Which thickness of a film with (001) faces gives WGe2 (I4/mmm) a surface energy of 1.455 J/m²? A result within 0.005 J/m² counts as a hit. Runs are made with PBE in CP2K 2026.2. The calculations can be done only at 4.1, 8.2, 12.3 and 16.4 Å.

At 8.2 Å, the first run gives 1.410 J/m². Too low so far. A single run cannot show the direction. We therefore try 12.3 Å, which gives 1.456 J/m². The value lies within the tolerance. We stop after two runs.